Searching films with (11-20) faces for a given ionisation energy

Question: which of 11 films with (11-20) faces has an ionisation energy of 5.494 eV, within 0.050 eV? Ionisation energy was calculated one candidate at a time with PBEsol in Quantum ESPRESSO.

For reference, here is the band gap of every candidate, taken from earlier calculations:

```
candidate           crystal structure   film  band gap (eV)
In5As2P3(11-20)                   R3m  4.2 Å          1.623
GaIn2P3(11-20)                   P3m1  4.1 Å          1.773
SnPbTeSe(11-20)                   R3m  4.4 Å          1.067
GaP(11-20)                   wurtzite  3.8 Å          1.918
Zn3Cd2Se2S3(11-20)                R3m  4.0 Å          2.448
Na4TlBrCl4(11-20)                R-3m  4.1 Å          4.212
Al2Ga3P5(11-20)                   R3m  7.7 Å          1.160
Al4InAs3P2(11-20)                 R3m  8.0 Å          1.125
Cd4HgSe4S(11-20)                  R3m  8.6 Å          1.152
CdSnTeSe(11-20)                   R3m  6.4 Å          1.289
Zn4CdSe5(11-20)                   R3m  4.0 Å          2.251
```

In films with (11-20) faces, the band gap and ionisation energy have mostly moved together in earlier results: a larger band gap, a higher ionisation energy. That is used to pick the next candidate.

Starting with GaP(11-20), the ionisation energy comes out as 5.812 eV.

That is above target. Next is CdSnTeSe(11-20), with a smaller band gap of 1.289 eV. Result: 4.880 eV.

A straight line through the last two results puts the target at a band gap of about 1.703 eV. The closest remaining candidate is GaIn2P3(11-20) (1.773 eV), which gives 5.493 eV.

This crystal meets the target within the tolerance. Total: three runs.